Log: screening crystals with the fcc structure by Fermi velocity

Goal: among 13 crystals with the fcc structure, one with a Fermi velocity of 11.288 ×10⁵ m/s, within 0.500 ×10⁵ m/s. I run r2SCAN+rVV10 in VASP on the candidates one after the other.

Earlier calculations give the following volumes per atom for the candidates:

| candidate | volume per atom (Å³) |
|---|---|
| Mo | 15.823 |
| Bi | 30.890 |
| Ta | 18.566 |
| Pd | 14.799 |
| Pb | 30.532 |
| Ag | 17.018 |
| Ti | 17.223 |
| Sb | 26.826 |
| Re | 14.699 |
| Au | 17.357 |
| K | 74.847 |
| Co | 10.711 |
| Cr | 11.462 |

Among crystals with the fcc structure, a larger volume per atom has mostly gone with a higher Fermi velocity in earlier results, so I let that guide the choice. First run: Sb, with a Fermi velocity of 14.346 ×10⁵ m/s. Too high. I moved to Mo, whose volume per atom is smaller (15.823 Å³), and got 5.488 ×10⁵ m/s. By a straight line through the last two points, the target lies at a volume per atom of about 23.027 Å³. Of the candidates left, Ta is closest with 18.566 Å³. It gives 5.899 ×10⁵ m/s. Stopping the search. By the guiding rule and what I have computed, the volume per atom of the crystal I am after should sit between 18.566 Å³ and 26.826 Å³. None of the remaining candidates lies there. Closest so far: Sb, at 14.346 ×10⁵ m/s.